**Which of the crystals of space group I-4m2 has the wanted minimum optical phonon frequency**

Which of 11 crystals of space group I-4m2 has a minimum optical phonon frequency of 130 cm⁻¹, within 4 cm⁻¹? The minimum optical phonon frequency is calculated for one candidate at a time. The calculations use PET-OMat-S in UPET.

We start from known values. Earlier calculations give the bulk modulus of all candidates, listed here.

| candidate | bulk modulus (GPa) |
|---|---|
| Mn3SeS2 | 51.36 |
| GaB2PN2 | 192.14 |
| SrZnCuGe2 | 61.17 |
| In5SbP4 | 52.09 |
| SrLiGaP2 | 53.15 |
| TaMnC | 99.81 |
| MgZn2Hg2Te5 | 36.15 |
| YCoAgB2 | 150.90 |
| Zn2HgTe3 | 38.98 |
| Ti4CS | 122.90 |
| Al2InAs2N | 80.25 |

Earlier results cover crystals of space group I-4m2. In them, the minimum optical phonon frequency is mostly higher where the bulk modulus is higher. This helps decide which candidate to try.

The search begins with SrZnCuGe2. The minimum optical phonon frequency is 38 cm⁻¹. Too low. The next candidate needs a higher bulk modulus. That is YCoAgB2, at 150.90 GPa. Its result is 128 cm⁻¹. The search ends here. This crystal is the one sought.